Using r2SCAN+rVV10 in VASP, we searched for the pressure at which the minimum direct gap of Ba2TiSnO6 (Fm-3m) equalled 3.536 eV within 0.010 eV. Runs could be carried out only at 0, 3, 6 and 9 GPa, so the search was restricted to these settings.

The first run, at 0 GPa, gave 3.459 eV. With the first run at the end of the available range and its result too low, every remaining candidate lay on one side. We took 6 GPa next and obtained 3.612 eV. From the last two runs, a linear estimate put the target at about 3.0 GPa. The nearest setting we could use was 3 GPa. It gave 3.538 eV. The value was within the tolerance of the target, which ended the search.